Among 9 crystals that contain magnesium, we look for one whose transverse speed of sound is 3.864 km/s, to within 0.050 km/s. Each candidate is calculated in turn with CHGNet 0.3.0, using the chgnet package. The table below lists the volume per atom of each candidate, as known from earlier calculations.

| candidate | structure | volume per atom (Å³) |
|---|---|---|
| MgCd2CuO4 | R3m | 14.53 |
| Mg2NbO3 | P-3m1 | 10.15 |
| MgZnTe2O8 | P2 | 11.52 |
| Mg3CuO4 | Pm-3m | 9.59 |
| Mg2Si | antifluorite | 21.46 |
| Mg2CrSO8 | Amm2 | 11.98 |
| MgSe | rock salt | 20.77 |
| NaLiMg2V2O8 | Amm2 | 11.93 |
| MgZn4CdO6 | P3m1 | 13.11 |

Among crystals that contain magnesium, a larger volume per atom has mostly gone together with a lower transverse speed of sound in earlier results, and the search makes use of this.

We begin with NaLiMg2V2O8 and obtain 2.843 km/s. Since the value is too low, the next candidate is Mg3CuO4, with a smaller volume per atom of 9.59 Å³. Its result is 3.896 km/s. This crystal is therefore the one we were looking for.